Problem: which of 8 crystals of space group P3m1 that contain carbon has a density of 4.41 g/cm³, within 0.10 g/cm³? The density is calculated for one candidate at a time with WC in SIESTA.

The mean atomic mass of each candidate is already known and listed below.

```
candidate  mean atomic mass (u)
Ge2Sn5C3                     77
MoSi2C3                      31
GePbC                        97
HfSiC2                       58
TiSiC2                       25
ZrSiC2                       36
SiGeC                        38
TaSi5C6                      33
```

For crystals of space group P3m1 that contain carbon, a higher mean atomic mass mostly goes with a higher density, as earlier results show. We use this to choose. We begin with GePbC and obtain 8.21 g/cm³. To bring the result down, the search picks a crystal with a lower mean atomic mass: ZrSiC2 (36 u). It gives 4.45 g/cm³. Here we have found the crystal in question, and no further run is needed.